Calculations with PBEsol in Quantum ESPRESSO are used to find the share of P replaced by As at which the volume per atom of GaPO4 (P3_121) is 13.2 Å³, within 0.1 Å³. Only the settings 0, 33.3, 66.7 and 100 % are accessible to the calculations.

At 100 %, the first calculation yields 13.8 Å³. The search began at an extreme of the available settings. The value obtained there was too high, which leaves only settings on one side. Of these, 33.3 % is taken next and gives 13.2 Å³. Since this is within the tolerance, the search terminates here, having required two runs.